# Reaching a set longitudinal speed of sound in CdTe (zinc blende) by changing the share of Te replaced by Se

Target: a longitudinal speed of sound of 3.231 km/s for CdTe (zinc blende), with a tolerance of 0.008 km/s. We vary the share of Te replaced by Se and calculate each case with revPBE+D3(BJ) in CP2K. The available runs are at 0, 25, 50, 75 and 100 % only.

The first calculation is at 50 %, and it gives 3.324 km/s.

Too high, and with a single point the direction is unclear. A second run at 100 % gives 3.511 km/s.

The linear estimate from the last two runs is about 25 %. The nearest setting we can use is 25 %: 3.233 km/s.

The result matches 3.231 km/s within the tolerance, which ends the search after three runs.